The question was which of 11 crystals of space group I4_1/amd would give a density of 7.2 g/cm³, with a tolerance of 0.2 g/cm³. Candidates were calculated one after the other with SCAN in VASP.

The table below gives the mean atomic mass of every candidate, which was known beforehand.

| candidate | mean atomic mass (u) |
|---|---|
| Si2C | 23 |
| Sn | 119 |
| Si2Sn | 58 |
| Si2Ge | 43 |
| GeO2 | 35 |
| TiO2 | 27 |
| NaReS4 | 56 |
| TlReS4 | 86 |
| HfO2 | 70 |
| ZrO2 | 41 |
| LiScO2 | 21 |

For crystals of space group I4_1/amd, earlier results had shown that the mean atomic mass and the density mostly rose together, with a higher mean atomic mass giving a higher density. We relied on this when choosing. First, LiScO2 was calculated, giving a density of 3.5 g/cm³. That was too low, so a crystal with a higher mean atomic mass came next: TlReS4, whose mean atomic mass was 86 u. It gave 4.8 g/cm³. Since the value was too low, the next candidate had a higher mean atomic mass. This was Sn, with a mean atomic mass of 119 u, and it gave 7.2 g/cm³. This was the crystal we had been looking for, and the search ended there.